The task is to find the biaxial strain in the (10-10) plane at which Ba3Nb2SnO9 (P-3m1) has an in-plane stress of -7.11 GPa, to within 0.60 GPa. The calculations use r2SCAN in VASP 6.6.1. Only the following settings are available for runs: -2, -1, +1 and +2 %.

We begin at +1 % and obtain 3.06 GPa.

At this stage the value is too high. Physics helps with the next step: more stretching needs more tensile stress. We therefore choose -2 %, which gives -6.69 GPa. This result is close enough to the target of -7.11 GPa, and we stop here after two runs.